A search among crystals that contain lithium for a given refractive index

Which of 10 crystals that contain lithium has a refractive index of 1.89, within 0.02? The refractive index is calculated with PBEsol in the unnamed code, one candidate at a time.

Earlier calculations already provide the minimum direct gap for each candidate. These values are:

| candidate | minimum direct gap (eV) |
|---|---|
| LiMg2GaS4 (I-42m) | 3.143 |
| LiTaCu2Te4 (P-42m) | 1.411 |
| LiBr (rock salt) | 4.986 |
| LiAlS2 (P6_3/mmc) | 2.305 |
| LiAlCd2Se4 (I-42m) | 1.628 |
| LiGaSeS (I2_12_12_1) | 2.542 |
| LiAl2AgSe4 (I-4) | 2.022 |
| LiLaO2 (P6_3/mmc) | 3.332 |
| Li2GaInS4 (I-4) | 2.529 |
| LiPTeO6 (Imma) | 1.998 |

The search draws on a trend seen earlier for crystals that contain lithium: a larger minimum direct gap mostly comes with a lower refractive index. The search begins with Li2GaInS4, which gives 2.26. The result exceeds the target. Moving to a larger minimum direct gap, we take LiLaO2 (3.332 eV), which gives 1.90. The search therefore ends: this is the crystal sought.